**Search over biaxial strain in the (001) plane for a prescribed mean nearest-neighbour distance in Sr2MgWO6 (I4/m)**

The aim is to find the biaxial strain in the (001) plane at which the mean nearest-neighbour distance of Sr2MgWO6 (I4/m) equals 2.053 Å to within 0.001 Å. Calculations were performed with PET-OMAD-S in UPET. The computed settings are restricted to -3, -2, -1 and 0 %.

The first run, at 0 %, gives 2.067 Å. It is known that stretching a crystal usually moves its atoms apart. As the value so far is too high, the next run used -1 % and yielded 2.060 Å. Drawing a straight line through the last two points places the target at about -2.0 %. The run at -2 %, the nearest available setting, gives 2.053 Å. With this result inside the tolerance, the search is complete. It required three runs.